**Setting share of B replaced by Al to reach a chosen in-plane Young's modulus in BN (single layer)**

This brief records a search for the share of B replaced by Al that brings the in-plane Young's modulus of BN (single layer) to 131.2 N/m, to within 3.0 N/m, using SevenNet-0 as implemented in SevenNet. Only the settings 0, 25, 50, 75 and 100 % are accessible to the calculations.

The run at 0 % returns 198.5 N/m.

An extreme setting was used for the first run, and the resulting value exceeded the target. The remaining settings all lie on one side of it. Of these, 25 % came next and gave 130.6 N/m.

This lies within the tolerance, and the search ends here.